Which strain along [010] under uniaxial stress brings the transverse strain of AlGa6InP8 (Pm) to 0.199 %? We accept anything within 0.040 %. To find out, we run PBE in VASP. The catch is that runs exist for -1.6, -0.8, +0.8 and +1.6 % and for nothing in between.

The first run is at +1.6 %. It gives -0.361 %.

Right now we are too low. From physics, a crystal that is stretched in one direction usually shrinks across it. So the next run should use -0.8 %. That run gives 0.180 %. This meets the target 0.199 % within the tolerance. No more runs are needed.